The task is to determine the strain along [010] under uniaxial stress that brings the band gap of Sc2GeTe3Se (Imm2) to 0.170 eV, allowing a deviation of 0.004 eV. Each run is a PBE calculation in CP2K 2026.2. Consider only -0.8, 0, +0.8 and +1.6 %, since runs at any other setting are not possible here.

A first calculation at 0 % gives 0.194 eV. The result exceeds the target. With only one run the direction is unknown, so we calculate at +1.6 % as well and obtain 0.256 eV.

From the last two runs, a linear estimate gives -0.62 %. The run at the nearest setting, -0.8 %, yields 0.167 eV. The result is within the tolerance of the target value, so no further run is needed. The search took three runs.